Target product of resistivity and mean free path of Ti (fcc): determination of the pressure

Target: a product of resistivity and mean free path of 5.583 ×10⁻¹⁶ Ω m² for Ti (fcc), within 0.040 ×10⁻¹⁶ Ω m², set by pressure. Runs use r2SCAN in the unnamed code. The accessible settings are limited to 0, 4, 8 and 12 GPa.

A first run at 0 GPa yields 5.941 ×10⁻¹⁶ Ω m². Since the first run, at an extreme setting, came out too high, only the settings on one side remain. Setting 4 GPa follows and gives 5.676 ×10⁻¹⁶ Ω m². The last step went the right way but not far enough, so the next run is at 8 GPa, further on. It gives 5.458 ×10⁻¹⁶ Ω m². Between the neighbouring settings 4 GPa and 8 GPa, the results pass the target 5.583 ×10⁻¹⁶ Ω m² without either coming within the tolerance. Setting 4 GPa comes closest, with 5.676 ×10⁻¹⁶ Ω m². By linear interpolation the target would be reached at about 5.7 GPa.